## Finding the biaxial strain in the (0001) plane that gives MgGeN2 (R-3m) a chosen minimum direct gap

For MgGeN2 (R-3m), I searched for the biaxial strain in the (0001) plane that gives a minimum direct gap of 2.607 eV within 0.030 eV, using calculations with vdW-DF-C09 in SIESTA. The settings available to me were -2, -1, 0, +1 and +2 %, and no others.

For a starting point I chose 0 %. This gave 2.515 eV.

The value was below the target, but with only one run I did not know in which direction to change the setting. I therefore tried +2 % next and got 2.083 eV.

I had moved in the wrong direction, so my next run was at −1 %, on the other side. The result was 2.619 eV.

Because this result is within the tolerance of the target, I did not need any further runs.

The runs I made, listed in the same order as I did them, are shown in this table.

| strain (%) | minimum direct gap (eV) |
|---|---|
| 0 | 2.515 |
| 2 | 2.083 |
| −1 | 2.619 |